The task: find the thickness of a film with (010) faces that gives AlGaIn2P4 (Cm) an ionisation energy of 5.59 eV, within 0.01 eV. We calculate with PBE in GPAW. The crystal structures come from an earlier relaxation with PBEsol. The runs exist for 4, 6, 8 and 10 Å, and for no other settings.

Run one uses 8 Å and yields 5.44 eV. The result lies too low. A single run cannot show the trend. We test 10 Å and get 5.30 eV. The value moves away from the target. We go the other way, to 6 Å. The result is 5.47 eV. The last step goes the right way but not far enough. We move on to 4 Å. It gives 5.59 eV. This is close enough. We end the search here.